**A target ionisation energy among films that contain phosphorus**

The aim is to find, among 11 films that contain phosphorus, a crystal whose ionisation energy is 4.871 eV within 0.030 eV. Each candidate is calculated in turn with PW91 in SIESTA. Geometries come from a prior relaxation with PBEsol.

The table lists the band gap for each candidate, taken from earlier calculations.

| candidate | crystal structure | film | band gap (eV) |
|---|---|---|---|
| Li3PS4(100) | I-42m | 8.3 Å | 2.1 |
| Pb2P2S7(001) | C2 | 21.8 Å | 2.0 |
| B2PN(11-20) | R3m | 7.2 Å | 0.2 |
| Ga2In2As3P(010) | Cm | 10.3 Å | 0.9 |
| Si4PN3O2(110) | – | 9 Å, P at the surface | 1.9 |
| K4ZnAsP(11-20) | R3m | 8.5 Å | 0.4 |
| Al2PN(11-20) | P3m1 | 3.5 Å | 2.6 |
| In2SbP(11-20) | P3m1 | 4.4 Å | 1.6 |
| AlIn2P3(100) | I-4m2 | 4.1 Å | 1.8 |
| AlGa2AsP2(11-20) | P3m1 | 3.9 Å | 1.9 |
| AlInP2(11-20) | R3m | 4.0 Å | 2.1 |

The choice rests on earlier results for films that contain phosphorus, in which a larger band gap mostly comes with a higher ionisation energy.

First up is Si4PN3O2(110), with a result of 5.703 eV. Too high, so the search moves to a smaller band gap. In2SbP(11-20), at 1.6 eV, gives 5.152 eV. The result is too high. Next is Ga2In2As3P(010), whose band gap is smaller at 0.9 eV, and it gives 4.922 eV. That is too high, so a crystal with a smaller band gap comes next: K4ZnAsP(11-20), with 0.4 eV. It gives 2.378 eV. The results and the rule behind the search point to a band gap between 0.4 eV and 0.9 eV, and none of the untried candidates lies within that range. Of the crystals computed in four runs, Ga2In2As3P(010) came closest, at 4.922 eV.